At which thickness of a film with (100) faces does the maximum atomic spin moment of FeCoB2 (Pmn2_1) reach 1.943 μB, within 0.009 μB? Calculations with PBE in VASP answer this. The data set covers 4.5, 6, 7.5 and 9 Å and no other settings.

The search begins at 4.5 Å, with a result of 1.901 μB.

At the end setting of the first run, the value was too low. So the search can only move one way. 7.5 Å comes next, with a result of 2.040 μB.

The runs at 4.5 Å and 7.5 Å are on either side of the target. A run at 6 Å in between gives 1.943 μB.

That is within the tolerance. In total the search took three runs.